This section identifies which of 12 crystals that contain germanium has a maximum zone-centre phonon frequency without LO shift of 237 cm⁻¹, within 20 cm⁻¹. We calculated candidates one by one with PBE+D3(BJ) in CP2K 2026.2. The table lists the mean atomic mass of each candidate, which was already known.

```
candidate,structure,mean atomic mass (u)
Ge3Sn,P3m1,84
ZnGeN2,P-6m2,42
GeSn4C3,P-4m2,73
SiGeO4,Cmmm,27
Sr4GeBr4,P-43m,83
SrGe2PbO6,P4/mmm,54
SiGe3,P3m1,61
CdGeCl6,R3,50
SiGeSn2,P-4m2,85
Ge3Pb,P3m1,106
Si2GeC,P-4m2,35
Ba5Ge3H,I4/mcm,101
```

We guided the choice by a trend seen in earlier results for crystals that contain germanium. Those with a higher mean atomic mass mostly show a lower maximum zone-centre phonon frequency without LO shift. The first calculation, for SiGeO4, gives 861 cm⁻¹. The result exceeds the target. Ba5Ge3H, with its higher mean atomic mass of 101 u, gives 748 cm⁻¹. To lower the result, we chose Ge3Pb, whose mean atomic mass is higher (106 u). This gives 240 cm⁻¹. Its value matches 237 cm⁻¹ within the tolerance, so this crystal is the one we looked for.